The lattice parameter a of YTaO4 (P-4m2) as a function of pressure

The aim here is to find the pressure at which the lattice parameter a of YTaO4 (P-4m2) reaches 3.5055 Å, within 0.0030 Å. The calculations use PBEsol in GPAW 26.7.0. Only the settings 0, 3, 6 and 12 GPa were available for the calculations.

Our first run is at 0 GPa, and it comes out at 3.5545 Å. The value so far is too high. Since pressure usually shortens the lattice parameters, the next setting should lie on the side that corrects this, so we try 3 GPa, which gives 3.5408 Å. The straight line through the last two points meets the target at roughly 10.7 GPa. At 12 GPa, the closest available setting, the result is 3.5035 Å. Since the result now agrees with the target within the tolerance, no further runs are needed.